For LuNbO4 (P-4m2), the lattice parameter a depends on pressure. Which value gives 3.562 Å, within 0.005 Å? PBE calculations in the unnamed plane-wave code decide. For this search, the available settings are 0, 5, 10 and 20 GPa. Values in between cannot be calculated.

First try: 0 GPa. This gives 3.572 Å. We know that pressure usually shortens the lattice parameters. The current value is too high. This points to 10 GPa as the next setting. The result is 3.525 Å. Between 0 GPa and 10 GPa the target is crossed. So the next run is at 5 GPa. It gives 3.547 Å. Between 0 GPa and 5 GPa lies the target, 3.562 Å. These two settings are neighbours. Yet neither result is within the tolerance. The nearer one is 0 GPa, giving 3.572 Å. Drawing a straight line between them, the target is reached at about 2.0 GPa.